## Looking through crystals that contain indium for the right elastic constant C12

The question was which of these 14 crystals that contain indium reaches an elastic constant C12 of 38.57 GPa, give or take 4.00 GPa. I worked through them one by one with PBEsol in VASP.

Here is the mean nearest-neighbour distance for each candidate, taken from earlier calculations:

```
candidate,structure,mean nearest-neighbour distance (Å)
Al3InAs2N2,P-4m2,2.16
In2CdSnAs4,I-42m,2.63
GaIn3N4,P-4m2,2.09
YScIn2N4,R-3m,2.31
In2O3,R-3m,1.95
RbInSe2,R-3m,2.94
Lu2ScInN4,I-4m2,2.29
GaInBi2O6,P-6m2,2.09
In2Cu2Au,P3m1,2.59
Sc3In2N5,I4/mmm,2.24
AlInSbAs,P3m1,2.56
AlInAs2,P3m1,2.51
Cs2InAgBr6,Fm-3m,2.93
Ga3InAs4,P-43m,2.48
```

The choice was guided by earlier results on crystals that contain indium: those with a larger mean nearest-neighbour distance mostly have a lower elastic constant C12.

1. The first candidate was AlInAs2. Its elastic constant C12 is 45.30 GPa.
2. Too high. Next I took AlInSbAs, whose mean nearest-neighbour distance is larger (2.56 Å), and got 39.45 GPa.

So this one fits, and I did not need to look further.